## Finding a crystal with a wanted mean nearest-neighbour distance among crystals that contain lutetium

We calculate the mean nearest-neighbour distance of 16 crystals that contain lutetium with PBEsol in VASP 6.6.1, one candidate at a time, until one comes within 0.04 Å of 2.85 Å. We already have the mean atomic mass of all candidates. Here it is:

```
candidate      structure  mean atomic mass (u)
LuNi2        cubic Laves                  97.5
LuYMgOs            F-43m                 119.6
LuMn2        cubic Laves                  94.9
LuPd2Sn          Heusler                 126.6
LuAlP2              P3m1                  66.0
LaLuO3          P6_3/mmc                  72.4
LuPtBi      half-Heusler                 193.0
Lu2Co5RuB4          Cmmm                  65.7
LuYH6O6              P-6                  26.1
Lu3GaO6              R-3                  69.1
LuMgIn3Tl3         P-4m2                 144.6
LuBS3               R-3c                  56.4
Lu4PdGe8            Pmm2                 106.7
Lu3InC             Pm-3m                 130.3
LuMgScO4            I4mm                  44.0
LaLuO3              R-3c                  72.4
```

The search draws on a trend seen in earlier results for crystals that contain lutetium: a higher mean atomic mass mostly comes with a larger mean nearest-neighbour distance. First up is LuYH6O6. The calculation gives a mean nearest-neighbour distance of 1.18 Å. We need to go up, so we try LuMgIn3Tl3, whose mean atomic mass of 144.6 u is higher. The calculation gives 3.21 Å. A linear estimate from the last two results points to a mean atomic mass of roughly 123.6 u. We take LuPd2Sn, at 126.6 u the nearest one left, and obtain 2.87 Å. This crystal meets the target within the tolerance. The search took three runs in total.